Target: a minimum optical phonon frequency of 137.18 cm⁻¹ for HfSiO4 (Cmmm), within 0.80 cm⁻¹, to be reached by adjusting the pressure. Runs use PBEsol in VASP 6.6.1. Runs are possible only at 0, 1.5, 3 and 4.5 GPa.

A first calculation at 0 GPa yields 141.77 cm⁻¹.

1.5 GPa comes next, because the first run, made at an extreme setting, gave too high a value and left settings on one side only. Result: 136.90 cm⁻¹.

This is within the tolerance, so the search ends.